The search covers 14 crystals that contain indium. Goal: a minimum optical phonon frequency of 158.7 cm⁻¹, within 4.0 cm⁻¹. Each candidate is run separately with PBEsol in Quantum ESPRESSO.

The bulk modulus of every candidate is known from earlier calculations and listed below.

| candidate | structure | bulk modulus (GPa) |
|---|---|---|
| AlGa2InO6 | P-3m1 | 201 |
| ScIn3 | Cu3Au type | 66 |
| AlInCu2O4 | R-3m | 154 |
| Li2InNi | F-43m | 64 |
| In2AsN | P-4m2 | 83 |
| Sc2InN3 | P-3m1 | 202 |
| Y2ScInN4 | C2/m | 178 |
| Al2GaInO6 | R3 | 212 |
| Al2InSbAs2 | I-4m2 | 60 |
| Al3InO6 | R3 | 215 |
| MgZrInIr | F-43m | 142 |
| InAlSb2 | P3m1 | 48 |
| Ga2InN3 | I-4m2 | 167 |
| Y3Sc2InN6 | P-3m1 | 184 |

Earlier results for crystals that contain indium show that a higher bulk modulus mostly goes with a higher minimum optical phonon frequency. This guides the choice.

Ga2InN3 comes first, with a minimum optical phonon frequency of 121.6 cm⁻¹. Too low. A crystal with a higher bulk modulus comes next: Al2GaInO6, at 212 GPa. It gives 156.8 cm⁻¹. This is the crystal that was looked for.